Matching a wanted ionisation energy within films with (11-20) faces

Which of 12 films with (11-20) faces has an ionisation energy of 6.2 eV, within 0.1 eV? We calculate the ionisation energy one candidate at a time with PBEsol in VASP. Known values of the band gap, from earlier calculations, are as follows:

| candidate | crystal structure | film | band gap (eV) |
|---|---|---|---|
| Mg2ZnCdO4(11-20) | P3m1 | 6.6 Å | 1.76 |
| MgZnO2(11-20) | R3m | 9.7 Å | 1.86 |
| Al2InPN2(11-20) | P3m1 | 5.2 Å | 0.52 |
| Gd2O3(11-20) | P-3m1 | 5.6 Å | 1.68 |
| GeSn4Te5(11-20) | R-3m | 8.8 Å | 0.36 |
| ZnGeAs2(11-20) | R3m | 8.0 Å | 0.20 |
| Ga2In2SbAs3(11-20) | R3m | 6.4 Å | 0.23 |
| GaInAsN(11-20) | P3m1 | 3.7 Å | 1.77 |
| KIO3(11-20) | R3m | 9.2 Å | 2.92 |
| AlInTeC(11-20) | R3m | 7.1 Å | 0.42 |
| SiGe3Sn2(11-20) | P3m1 | 4.2 Å, H-capped | 1.72 |
| AlAgS2(11-20) | P3m1 | 15.7 Å | 1.54 |

The choice is guided by earlier results for films with (11-20) faces: where the band gap is larger, the ionisation energy is mostly higher as well.

The first result, for Mg2ZnCdO4(11-20), is 5.8 eV. Since the value is below the target, we turn to GaInAsN(11-20), with a larger band gap of 1.77 eV. It returns 5.4 eV. The result for GaInAsN(11-20) moved away from the target, against the rule of thumb, so the band gap is not all that counts. The search continues. Since the value is below the target, we turn to KIO3(11-20), with a larger band gap of 2.92 eV. It returns 6.2 eV. That meets the target of 6.2 eV within the tolerance. The search ends here, after three runs.